My aim in this section is to find the biaxial strain in the (001) plane at which TiNbSi4 (C2/m) attains a volume per atom of 14.90 Å³, to within 0.05 Å³. The calculations were done with r2SCAN, using VASP 6.6.1. The available data are limited to the settings -1.5, 0, +1.5 and +3 %.

The first run, at 0 %, gives 14.57 Å³. The search has so far produced a value that is too low. As stretching a crystal usually gives it more volume, the setting to try next is +3 %. Its result is 15.19 Å³.

Drawing a straight line through the two most recent points, I expect the target at about +1.6 %. The nearest setting I can use is +1.5 %, giving 14.88 Å³. With this result inside the tolerance, no further runs are needed. The search took three runs.